Screening crystals that contain silicon for a target mean nearest-neighbour distance

Which of 10 crystals that contain silicon has a mean nearest-neighbour distance of 2.415 Å, within 0.030 Å? The candidates are calculated one by one with LDA in SIESTA. For all candidates, the mean atomic mass is available beforehand. The values are as follows.

```
candidate     structure  mean atomic mass (u)
NiSiGe           P4/nmm                    53
ZnSiN2              R3m                    30
NiPtSi     half-Heusler                    94
Pt3Si2            P-3m1                   128
NiPtSi2          Pmn2_1                    77
Si4GeSn          C222_1                    51
Si3C2               R3m                    22
CaPd2Si2         I4/mmm                    62
TiSiO4           I4_1md                    23
AlSiPS             P3m1                    30
```

In earlier results for crystals that contain silicon, the mean atomic mass and the mean nearest-neighbour distance mostly rise together: a higher mean atomic mass goes with a larger mean nearest-neighbour distance. This is used to select candidates. The first candidate is Pt3Si2, whose mean nearest-neighbour distance comes out as 2.450 Å. This is too high, so a crystal with a lower mean atomic mass is taken next: NiPtSi, whose mean atomic mass is 94 u. It gives 2.389 Å. The search is complete, since this crystal meets the target, 2.415 Å.